A search among crystals that contain tantalum for a given density of states near the Fermi level

Target: a density of states near the Fermi level of 0.9 states/eV per atom, within 0.1 states/eV per atom. Candidates: 9 crystals that contain tantalum. Method: PBEsol in VASP, one candidate per run.

Known values of mean nearest-neighbour distance from earlier calculations:

```
candidate          mean nearest-neighbour distance (Å)
HfTa (R-3m)                                      3.027
TaMoC2 (Imm2)                                    2.186
TaNbRu6 (P4/mmm)                                 2.722
TaNbP8 (P4/mmm)                                  2.289
TaNbMoP3 (P-6)                                   2.481
TaNbWC3 (P3m1)                                   2.195
TaRuW (Amm2)                                     2.668
TiTaCu2 (Heusler)                                2.648
TaVCo6 (P-6m2)                                   2.435
```

Among crystals that contain tantalum, those with a larger mean nearest-neighbour distance mostly have a higher density of states near the Fermi level, according to earlier results. The search uses this trend.

For HfTa, the first candidate, the density of states near the Fermi level is 1.4 states/eV per atom.

Since the value is too high, we try TaRuW. Its mean nearest-neighbour distance of 2.668 Å is smaller. The result is 0.8 states/eV per atom.

It meets the target within the tolerance. The search ends after two runs.